This search looks through 11 films that contain indium for an ionisation energy of 4.813 eV, within 0.100 eV. I ran LAK calculations in VASP 6.6.1 for one candidate after another. The geometries come from a prior relaxation with r2SCAN. From earlier calculations I already have the band gap for every candidate, as shown in the following table.

```
candidate         crystal structure    film  band gap (eV)
AlIn2As3(010)                  Imm2  18.9 Å            1.4
GaInP2(11-20)                  P3m1   8.0 Å            2.2
InHO2(100)                   Pmn2_1  10.0 Å            2.2
GaIn4As5(11-20)                 R3m   4.2 Å            1.9
NaInSe2(11-20)                 R-3m   4.0 Å            2.8
In2O3(0001)                    R-3c   7.3 Å            2.2
AlInSbP(11-20)                 P3m1   8.5 Å            1.8
Al2Ga3InSb6(010)                 Cm   6.6 Å            0.3
InBiTe2(11-20)                 R-3m   9.0 Å            0.4
Sc3InN4(100)                 I4/mmm   4.5 Å            1.7
In3SbAsP(100)                  Imm2   6.5 Å            0.5
```

Among films that contain indium, earlier results indicate that a larger band gap usually comes with a higher ionisation energy. This tells me which candidate to try. I began with InHO2(100), whose ionisation energy I calculated as 6.746 eV. To bring the value down, I picked InBiTe2(11-20), with a smaller band gap (0.4 eV), and got 4.127 eV. To bring the value up, I picked In3SbAsP(100), with a larger band gap (0.5 eV), and got 4.877 eV. This crystal is the one I was looking for.